## Finding a wanted minimum direct gap among crystals that contain sulfur

The task is to find, among 10 crystals that contain sulfur, one with a minimum direct gap of 3.5 eV, to within 0.1 eV. Each candidate needs its own revPBE calculation in GPAW. All calculations use geometries relaxed beforehand with PBEsol.

The mean atomic mass is known for all candidates and appears in the following table.

```
candidate         mean atomic mass (u)
Na6LiAgS4 (C2/m)                 31.75
SnSO (P2_13)                     55.59
ZnHgS2 (P3m1)                    82.52
ZnCdSeS (P3m1)                   72.21
ZnS (wurtzite)                   48.72
HgPbS2 (R-3m)                   117.98
MgPbSeS (R3m)                    85.63
Pb2SeSO6 (Pm)                    62.14
TiPbSO2 (Pmm2)                   63.83
MgS (wurtzite)                   28.18
```

For crystals that contain sulfur, previous calculations show that mean atomic mass and minimum direct gap mostly move in opposite directions. A higher mean atomic mass thus points to a smaller minimum direct gap, and we choose accordingly. You start with SnSO, which gives 0.4 eV. The value is too low. Next is MgS, whose mean atomic mass of 28.18 u is lower, and the result is 3.5 eV. That matches the target of 3.5 eV, and the search ends after two runs.